This section determines, by PET-OMAD-S calculations in UPET, the share of Pd replaced by Ir for which the volume per atom of Pd (fcc) is 14.180 Å³, within 0.030 Å³. Calculations can be carried out only at the following settings: 0, 25, 50, 75 and 100 %.

The search begins at 25 %, where the result is 14.312 Å³. This value is too high, and a single run does not show which way to go. A second run is therefore made at 0 %, giving 14.536 Å³. Drawing a straight line through the two latest results gives about 40 % for the target. The run is made at 50 %, the nearest available setting, and yields 14.195 Å³. This satisfies the tolerance. In total the search comprised three runs.

A complete list of the runs, in the order in which they were made, is given in the table below.

```
share replaced (%)  volume per atom (Å³)
25                                14.312
0                                 14.536
50                                14.195
```